We search for the pressure that brings the band gap of Li3P (P6_3/mmc) to 1.42 eV, with a tolerance of 0.02 eV. Each run uses TASK in GPAW. The crystal structures were relaxed with r2SCAN before these calculations. Only the settings 0, 3, 6, 9 and 12 GPa are available for runs.

Starting at 0 GPa gives 1.77 eV. The first result, taken at an end of the range, was too high. This leaves only one direction open. Running with 3 GPa gives 1.63 eV. Still on the same side of the target, we go on to 6 GPa. This gives 1.51 eV. A straight line through the last two points hits the target at about 8.3 GPa. At 9 GPa, the closest available, we obtain 1.42 eV. This meets the target of 1.42 eV within the tolerance, and the search stops.